# Screening crystals of space group I-4 for a target formation energy

Which of 12 crystals of space group I-4 has a formation energy of -0.5675 eV/atom within 0.1000 eV/atom is determined by SevenNet-0 calculations in SevenNet 0.13.0, one candidate at a time. Earlier calculations provide the volumes per atom below for the candidates.

```
candidate	volume per atom (Å³)
Zr2SiGeO8	10.495
Hf2SiGeO8	10.189
Ti2SiGeO8	9.449
SrCaTaGaO6	12.277
HfNbSi2O8	9.848
LiPbBO4	12.257
BaSrHfTiO6	13.560
ZnCdSi2Bi4	33.182
Al5As4P	22.935
Cu2ZnSnSe4	23.917
ZnAgPO4	14.317
ZrHfTiGeO8	10.793
```

In crystals of space group I-4, earlier results link a larger volume per atom mostly to a higher formation energy. This trend guides which candidate comes next.

First, Zr2SiGeO8 is calculated: -2.7866 eV/atom. Too low, so we move to a larger volume per atom: Cu2ZnSnSe4, with 23.917 Å³, gives -0.4065 eV/atom. The last two results, joined by a straight line, point to a volume per atom of about 23.009 Å³. The nearest candidate left is Al5As4P (22.935 Å³), which gives -0.5264 eV/atom. This is within tolerance of the target, -0.5675 eV/atom, so this crystal is the one sought. The search took three runs.